Finding the biaxial strain in the (100) plane that gives SrSi (Cmcm) its wanted volume per atom

Calculations with PET-OMAD-S in UPET tell us at which biaxial strain in the (100) plane the volume per atom of SrSi (Cmcm) equals 26.89 Å³ within 0.09 Å³. Only the settings -1.2, 0, +1.2 and +2.4 % are available for a run, and the search stays within them.

We start at 0 % and obtain 26.72 Å³. The current result is too low. Since stretching a crystal usually gives it more volume, the next run moves to +2.4 %, which gives 27.61 Å³. With the target between the results at 0 % and +2.4 %, the next setting is +1.2 %. It returns 27.17 Å³. The target of 26.89 Å³ lies between the results for 0 % and +1.2 %, two neighbouring settings, but neither result falls within the tolerance. The closest is 0 %, with 26.72 Å³. A straight line between the two results reaches the target at about +0.5 %.